The aim is to find the share of Se replaced by Te at which the lattice parameter a of TlBiSe2 (R-3m) comes to 7.314 Å, within 0.020 Å. Calculations with PET-OMAD-S in UPET 0.3.1 are used for this. Only the settings 0, 25, 50, 75 and 100 % are available for runs.

At 75 %, the first calculation yields 7.654 Å.

This is too high. One run does not show which direction to take, so a second run is made at 50 %. It gives 7.494 Å.

From a straight line through the last two points, about 22 % is expected to meet the target. The nearest setting is 25 %, and it gives 7.416 Å.

Moving in the same direction, the next run is made at 0 %, since the last step fell short. The result is 7.314 Å.

With 7.314 Å at 0 %, the target of 7.314 Å is met after four runs.

The table below records each run in the order performed.

```
share replaced (%)  a (Å)
75                  7.654
50                  7.494
25                  7.416
0                   7.314
```